For InOF (Fddd), we seek the biaxial strain in the (010) plane at which the density comes to 6.314 g/cm³ within 0.009 g/cm³, using PET-OMat-S calculations in UPET. Calculations are available only at -0.75, 0, +0.75 and +1.5 %, so the answer must be chosen from these settings.

A first calculation at +1.5 % yields 6.195 g/cm³.

The value so far is too low. Since stretching a crystal usually lowers its density, the next run uses 0 %, which gives 6.288 g/cm³.

A linear estimate from the last two results puts the target at about -0.42 %, so the run is made at -0.75 %, the closest setting available, and gives 6.335 g/cm³.

With 6.314 g/cm³ lying between the results for the adjacent settings -0.75 % and 0 %, and neither result within the tolerance, no setting qualifies. The result for -0.75 %, 6.335 g/cm³, is the closest. Linear interpolation suggests about -0.41 % as the setting that would reach the target.